I looked for the share of Br replaced by I at which the mean nearest-neighbour distance of ZnSnBr6 (single layer) reaches 2.602 Å, within 0.010 Å, by calculating it with PBEsol in GPAW. Only 0, 33.3, 66.7, 83.3 and 100 % can be used as settings.

The first run, at 66.7 %, gives 2.720 Å. The first result exceeds the target. To find out which way to go, I made a second run at 100 % and obtained 2.818 Å. Drawing a straight line through the two most recent results puts the target at roughly 27 %. The nearest setting I can use is 33.3 %. It gives 2.660 Å. A straight line through the last two runs reaches the target at about 9 %. The nearest available setting is 0 %, which gives 2.603 Å. This is within the tolerance of the target, so I stopped the search here.